### Screening films with (010) faces for a wanted electron affinity

We are looking among 9 films with (010) faces for one with an electron affinity of 3.762 eV, to within 0.050 eV. Each candidate is calculated separately with HSE06@PBE in GPAW. We did not relax the structures again here. They come from an earlier relaxation with PBEsol.

For each candidate, the band gap is known from earlier calculations and is given in the following table.

| candidate | crystal structure | film | band gap (eV) |
|---|---|---|---|
| PbSO3(010) | P2_1/m | 8.0 Å | 3.72 |
| GeSnO4(010) | Cmmm | 9.8 Å | 2.43 |
| SnS(010) | Pnma | 8.0 Å | 1.67 |
| BiF3(010) | Pnma | 7.2 Å | 5.89 |
| AlGaInAs3(010) | Cm | 4.1 Å | 2.30 |
| Ga3AsP2(010) | Imm2 | 11.7 Å | 1.53 |
| SrCl2(010) | Pnnm | 16.6 Å | 6.42 |
| AlIn2P3(010) | Imm2 | 18.2 Å | 1.87 |
| GaInN2(010) | Pmc2_1 | 11.7 Å | 1.43 |

Earlier results for films with (010) faces show that those with a larger band gap mostly have a smaller electron affinity. We use this to guide the choice among the candidates.

Our first calculation is for AlGaInAs3(010): 3.393 eV. Too low. The next candidate is Ga3AsP2(010), with a smaller band gap of 1.53 eV, and it gives 3.986 eV. A straight line through the last two results puts the target at a band gap of about 1.82 eV. Of the candidates left, AlIn2P3(010) comes nearest (1.87 eV), and it gives 3.827 eV. This search ended without a match. Going by the results so far and the rule that guided the search, the crystal we want should have a band gap between 1.87 eV and 2.30 eV, but none of the candidates we have not yet tried falls in that range. The closest we came was AlIn2P3(010), at 3.827 eV.